We want the minimum direct gap of Ba3Nb2ZnO9 (P-3m1) to be 2.939 eV, within 0.010 eV. The question is which biaxial strain in the (0001) plane gives this. Calculations with PBE in the unnamed code answer it. A calculation is possible at -2.4, -1.2, 0, +1.2 and +2.4 %, but at no other setting.

The first setting is 0 %. The value there is 3.107 eV. Too high. With one point we cannot tell which way to move. So we try +1.2 %. The result is 3.023 eV. Draw a straight line through the last two results. It meets the target near +2.4 %. We run at +2.4 %, the closest setting. The result is 2.938 eV. This meets the target of 2.939 eV within the tolerance. The search took three runs.

The table below lists all runs described above, in the order in which they were made.

```json
[
  {"strain (%)": 0, "minimum direct gap (eV)": 3.107},
  {"strain (%)": 1.2, "minimum direct gap (eV)": 3.023},
  {"strain (%)": 2.4, "minimum direct gap (eV)": 2.938}
]
```